Here we search for the pressure that brings the lattice parameter c of CaSnB2O6 (R-3) to 15.34 Å, to within 0.05 Å. Each trial is a calculation with PBE in GPAW 26.7.0. Only 0, 4, 8, 12 and 16 GPa are available as settings for the runs, and any answer must be chosen from among them.

At 0 GPa, the starting point of the search, the result is 16.34 Å. Since the result so far is too high and since pressure usually shortens the lattice parameters, the sensible next step is 8 GPa. Running it gives 15.70 Å. A linear estimate from the last two runs points to roughly 12.5 GPa. The nearest setting we can use is 12 GPa, which gives 15.44 Å. We moved the right way, but the target has not been reached yet. The next run, further on at 16 GPa, gives 15.19 Å. The search stops at this point because the target 15.34 Å falls between the results of the neighbouring settings 12 GPa and 16 GPa, and both lie outside the tolerance. The closer one is 12 GPa, giving 15.44 Å. Interpolating along a straight line between the two results places the target at about 13.6 GPa.